The aim here is to find the pressure at which the density of Mg3Zn2O5 (R-3m) reaches 5.10 g/cm³, within 0.01 g/cm³. The calculations use rigid-ion Morse in LAMMPS 22 Jul 2025. Calculations were possible only at 0, 2, 4 and 8 GPa.

Our first run is at 0 GPa, and it comes out at 5.05 g/cm³. The value so far is too low. Since pressure raises the density, the next setting should lie on the side that corrects this, so we try 2 GPa, which gives 5.10 g/cm³. The result is within the tolerance, so the search is complete after two runs in total.